Among 14 crystals of 5 elements, one with a minimum direct gap of 0.78 eV to within 0.10 eV is sought. Candidates are calculated one after another, using r2SCAN+D3(BJ) in the unnamed code.

Values of formation energy for the candidates, as obtained in earlier calculations, are collected below.

```json
[
  {"candidate": "Hg3AsSe3SI (P6_3mc)", "formation energy (eV/atom)": -0.294},
  {"candidate": "TeH2C10O2F4 (P-1)", "formation energy (eV/atom)": -0.427},
  {"candidate": "ZnH10C10N2F4 (P2_1/c)", "formation energy (eV/atom)": -0.560},
  {"candidate": "PtH12C12N2Cl4 (P-1)", "formation energy (eV/atom)": -0.234},
  {"candidate": "PdH12C12N2Cl4 (P-1)", "formation energy (eV/atom)": -0.244},
  {"candidate": "AsH2C8SF3 (P-1)", "formation energy (eV/atom)": -0.315},
  {"candidate": "H2SeC10O2F4 (P-1)", "formation energy (eV/atom)": -0.456},
  {"candidate": "PTeH2C8F3 (P-1)", "formation energy (eV/atom)": -0.265},
  {"candidate": "PH2C8SF3 (P-1)", "formation energy (eV/atom)": -0.349},
  {"candidate": "NiH12C12N2Cl4 (P-1)", "formation energy (eV/atom)": -0.249},
  {"candidate": "Ag2C2SN2O (Pm)", "formation energy (eV/atom)": -0.013},
  {"candidate": "TeH5C9ClO (P-1)", "formation energy (eV/atom)": -0.098},
  {"candidate": "TeH2C6S2I2 (P-1)", "formation energy (eV/atom)": 0.234},
  {"candidate": "ZnAl3GaCdO8 (R3m)", "formation energy (eV/atom)": -2.594}
]
```

Among crystals of 5 elements, a higher formation energy has in earlier results mostly gone with a smaller minimum direct gap, and the choice is made accordingly.

The search begins with Hg3AsSe3SI, which gives 1.64 eV.

With the value too high, the next choice is TeH2C6S2I2, whose formation energy of 0.234 eV/atom is higher. The calculation gives 0.77 eV.

With this result the target of 0.78 eV is met within the tolerance, and the search among the crystals ends here.